# Selecting from films with (001) faces by ionisation energy

Which of 9 films with (001) faces has an ionisation energy of 4.8 eV, within 0.1 eV? The ionisation energy is calculated with LDA in CP2K, one candidate at a time. Geometries come from an earlier relaxation with PBE. Known values of the band gap, from earlier calculations, for each candidate:

\begin{tabular}{lrrr}
\hline
candidate & crystal structure & film & band gap (eV) \\
\hline
AgCl(001) & rock salt & 14.0 Å & 0.651 \\
La2SO6(001) & C2/c & 4.0 Å & 4.257 \\
ScGaO3(001) & C2/m & 11.7 Å & 2.306 \\
MgTi2O5(001) & Cmcm & 5.1 Å & 2.600 \\
Mg2ZnO3(001) & Immm & 13.6 Å & 1.229 \\
Si(001) & Ia-3 & 10.0 Å, H-capped & 0.396 \\
ZrO2(001) & I4\_1/amd & 13.5 Å & 2.911 \\
KIO4(001) & I4\_1/a & 6.5 Å & 2.761 \\
CaZnF4(001) & I4\_1/a & 8.4 Å & 4.765 \\
\hline
\end{tabular}

Among films with (001) faces, earlier results show that a larger band gap mostly goes with a higher ionisation energy, and the choice follows this.

1. With KIO4(001) as the starting point, the result is 7.8 eV.
2. With the value too high, Si(001) is tried next for its smaller band gap of 0.396 eV. Result: 4.2 eV.
3. From the last two results, a straight line points to a band gap near 0.790 eV. Running AgCl(001), at 0.651 eV, gives 5.9 eV.

Outcome: no crystal found. The results and the guiding rule point to a band gap between 0.396 eV and 0.651 eV for the wanted crystal, with 4.8 eV as the aim, yet no untried candidate lies in that interval. Runs made: three runs. Closest result: 4.2 eV, for Si(001).